Finding the biaxial strain in the (001) plane that gives YScSi2O7 (C2) a chosen density

The density of YScSi2O7 (C2) depends on the biaxial strain in the (001) plane. We look for the biaxial strain in the (001) plane that gives 3.669 g/cm³, within 0.006 g/cm³. For this we run PET-MAD-S 1.6 calculations in UPET. Settings in between cannot be run. The allowed settings are 0, +1.2, +2.4 and +3.6 %.

We start at 0 %. The result is 3.747 g/cm³. The last result was too high. The next step follows from the fact that stretching a crystal usually lowers its density. We therefore try +1.2 %. The run gives 3.705 g/cm³.

By a straight line through the last two points, the target lies at about +2.2 %. We run at +2.4 %, the nearest setting. This gives 3.665 g/cm³. The value lies within the tolerance. We stop after three runs.